Setting biaxial strain in the (001) plane so that Mg3ZnO4 (I4/mmm) has the wanted mean nearest-neighbour distance

We look for the biaxial strain in the (001) plane that brings the mean nearest-neighbour distance of Mg3ZnO4 (I4/mmm) to 2.0971 Å, within 0.0030 Å, calculating each setting with PBEsol in SIESTA. The settings available for the runs are 0, +1.2, +2.4 and +3.6 %, and no others.

First setting: 0 %. Result: 2.1128 Å. The value from the first run, made at the extreme setting, is too high. With only one direction left, we take +1.2 % next. The result is 2.1027 Å. The linear estimate from the last two runs puts the target near +1.9 %. We run at +2.4 %, the closest setting available, and get 2.0885 Å. No setting meets the tolerance. The target 2.0971 Å falls between +1.2 % and +2.4 %, two neighbouring settings, and the closer of the two is +1.2 % at 2.1027 Å. Interpolating linearly between them gives about +1.7 %.